At what strain along [001] under uniaxial stress does the volume per atom of Eu2TeS (P4/mmm) reach 29.83 Å³, within 0.05 Å³? Calculations with PBE in VASP 6.6.1 were used to find out. Bear in mind that we can only look at -2, -1, 0, +1 and +2 %, since those are the settings for which runs can be done here.

At 0 %, the starting point, the result is 30.12 Å³. The value so far is too high. Since stretching a crystal usually gives it more volume, the next setting to try is -2 %, which gives 29.60 Å³. From the last two runs, a linear estimate places the target at about -1.1 %. At -1 %, the closest available setting, the result is 29.86 Å³. At -1 % the result is 29.86 Å³, close enough to 29.83 Å³. The search took three runs.